At which biaxial strain in the (100) plane does the strain normal to the plane of CoNiSiGe (P4mm) reach 4.09 %, within 0.50 %? We answer this with LDA calculations in SIESTA. Keep in mind that runs can be done at -3, -1.5, +1.5 and +3 % and nowhere in between.

The search begins at -3 %, which gives 5.03 %.

So far the result is too high. We know that a crystal that is stretched in a plane usually gets thinner across it, so we move to +1.5 % and get -2.48 %.

Now the target is enclosed by the runs at -3 % and +1.5 %. Between them we pick -1.5 %, which gives 2.53 %.

The target 4.09 % falls between the results of the neighbouring settings -3 % and -1.5 %. Both are outside the tolerance, so no setting succeeds. The nearest is -3 % with 5.03 %, and a line through both results crosses the target at roughly -2.4 %.

Here are all the runs from this text, in the order they were carried out.

```
strain (%)  normal strain (%)
-3                       5.03
1.5                     -2.48
-1.5                     2.53
```